A target Young's modulus among crystals that contain vanadium

The target is a Young's modulus of 175 GPa, within 10 GPa. The candidates are 13 crystals that contain vanadium. Each is calculated in turn with PET-MAD-S 1.6 in UPET 0.3.1. The formation energies below are taken from earlier calculations, one per candidate.

```
candidate  structure  formation energy (eV/atom)
ScVC2           R-3m                      -0.644
TiV2Si6         C222                      -0.471
TiVSi2          Cmmm                      -0.397
Ti2VC3        I4/mmm                      -0.893
TiVSiGe           Pm                      -0.330
ZrVCN         P4/mmm                      -0.995
ScV2IN2        P-6m2                      -0.858
Zr2VCN2         P3m1                      -1.446
VMo2N3           R32                      -0.782
NbV3Rh12       Im-3m                      -0.451
TiTaVWC2          Pm                      -0.585
Ti2VGe6         C222                      -0.298
TiVC             R3m                      -0.662
```

We limit the rule to crystals that contain vanadium. For these, earlier results show that a higher formation energy mostly means a lower Young's modulus. The next candidate is chosen accordingly.

The search begins with TiVSiGe. It gives 130 GPa. This is too low. So a crystal with a lower formation energy comes next. That is TiV2Si6, with a formation energy of -0.471 eV/atom. It gives 335 GPa. Draw a straight line through the last two points. It meets the target near a formation energy of -0.361 eV/atom. TiVSi2 is closest, at -0.397 eV/atom, and yields 171 GPa. This crystal meets the target of 175 GPa. The search stops here.